Search among films that contain arsenic for a specified ionisation energy

Among 13 films that contain arsenic, a crystal with an ionisation energy of 5.434 eV ± 0.050 eV is sought. Candidates are calculated one after another using GPAW 26.7.0 at the PBEsol level.

The following values of mean nearest-neighbour distance were taken from earlier calculations on the candidates.

| candidate | crystal structure | film | mean nearest-neighbour distance (Å) |
|---|---|---|---|
| Ga3InAs4(010) | Cm | 8.2 Å | 2.4634 |
| InAs(10-10) | wurtzite | 11.1 Å | 2.6025 |
| Al6As5P(010) | Cm | 6.0 Å | 2.4185 |
| NaAsBrF5(001) | – | 8 Å, Br at the surface | 1.9091 |
| AlIn2Sb2As(11-20) | P3m1 | 6.6 Å | 2.6339 |
| In3Sb2As(010) | Imm2 | 13.5 Å | 2.6935 |
| GaBAs2(11-20) | R3m | 7.4 Å | 2.1485 |
| KSnAs(10-10) | P6_3mc | 3.6 Å | 2.7818 |
| AlGa2In2As5(010) | Cm | 4.1 Å | 2.4519 |
| Al2AsP(11-20) | P3m1 | 9.8 Å | 2.3687 |
| AlGa2SbAs2(100) | Pmn2_1 | 8.2 Å | 2.4804 |
| Al3AsP2(100) | Imm2 | 3.9 Å | 2.3194 |
| AlCdAsSe(11-20) | R3m | 4.1 Å | 2.4362 |

For films that contain arsenic, earlier results indicate that the ionisation energy is mostly lower where the mean nearest-neighbour distance is larger. The candidates are chosen on this basis.

In3Sb2As(010) was calculated first and yielded 4.599 eV. As the last result is too low, AlGa2In2As5(010), with a smaller mean nearest-neighbour distance (2.4519 Å), was calculated next and gave 5.307 eV. A straight line through the last two results put the target at a mean nearest-neighbour distance of about 2.4086 Å. Of the remaining candidates, Al6As5P(010) came nearest (2.4185 Å) and gave 5.452 eV. This is within the tolerance of the target, so this crystal is the one sought, and the search was ended after three runs.